The task: find the biaxial strain in the (001) plane at which Zn5TeSe3S (Imm2) has a minimum direct gap of 1.17 eV, to within 0.01 eV. We compute with LDA in SIESTA. Runs are possible at -1.5, 0, +1.5 and +3 %, and at no other setting.

At 0 %, the first calculation yields 1.12 eV.

That is too low, and one run does not show which way to go, so we try −1.5 %. It gives 1.08 eV.

A straight line through the last two runs reaches the target at about +1.9 %. The nearest available setting, +1.5 %, gives 1.15 eV.

A linear estimate puts the target at about +2.4 %. The closest available setting is +3 %, which yields 1.17 eV.

We accept this result, since it falls within the tolerance around the target 1.17 eV. The search ends after four runs.